Task: among 14 crystals of three elements, identify one whose formation energy is -3.14 eV/atom to within 0.10 eV/atom. The formation energy is obtained with r2SCAN+D3(BJ)-ATM calculations in the unnamed code, one crystal at a time.

For reference, earlier calculations provide the volume per atom of every candidate:

| candidate | structure | volume per atom (Å³) |
|---|---|---|
| SrTiO3 | I4/mcm | 11.84 |
| ScGaO3 | R3c | 10.53 |
| Mo4Te3Se5 | Pm | 22.77 |
| ZnSnN2 | P-6m2 | 14.62 |
| Ga2SbP | R3m | 24.12 |
| Sc5As4Se | I4/m | 20.20 |
| WSiC2 | P3m1 | 11.48 |
| Hg4TeSe3 | P3m1 | 30.64 |
| Zn4TeSe3 | P3m1 | 23.89 |
| Sn4Se7S | Pm | 26.18 |
| In2SbP | P-4m2 | 29.86 |
| WMoO4 | P-6m2 | 11.47 |
| NbAlO4 | Pbcn | 9.99 |
| Nb2Br3Cl5 | P1 | 26.57 |

For crystals of three elements, earlier results show the formation energy is mostly higher where the volume per atom is larger. That points the way.

The calculation for ZnSnN2, taken first, gives 0.71 eV/atom.

Too high. We therefore take NbAlO4, whose volume per atom is smaller (9.99 Å³), and obtain -3.10 eV/atom.

That matches the target within the tolerance, and the search is complete after two runs.